We want to know the share of Ge replaced by Si for which the mean nearest-neighbour distance of GeSn (Imm2) comes to 2.604 Å within 0.005 Å. Calculations with PET-OMat-S, carried out in UPET, will tell us. The set of possible settings is fixed: runs can be made at 0, 25, 50, 75 and 100 %, but not at any other value.

We begin with a run at 50 %, which gives 2.544 Å.

The result falls short of the target. To find out which way to move, we need a second run, at 0 %, and this one gives 2.607 Å.

This lies within the tolerance of the target, so the search ends here.

An interpolation between the runs places the exact value of 2.604 Å at about 2.4 %.